**Search over biaxial strain in the (001) plane for the target mean nearest-neighbour distance of NaVO2 (R-3m)**

The question is which biaxial strain in the (001) plane gives NaVO2 (R-3m) a mean nearest-neighbour distance of 2.117 Å, within 0.002 Å. It was answered by calculations with PBEsol in VASP 6.6.1. Bear in mind that we can only look at -1.5, 0, +1.5 and +3 %, since those are the settings for which runs can be done here.

The first run, at 0 %, gives 2.107 Å. The value so far is too low. Since stretching a crystal usually moves its atoms apart, the next setting to try is +3 %, which gives 2.128 Å. From the last two runs, a linear estimate places the target at about +1.4 %. At +1.5 %, the closest available setting, the result is 2.116 Å. That meets the target within the tolerance, which ends the search after three runs.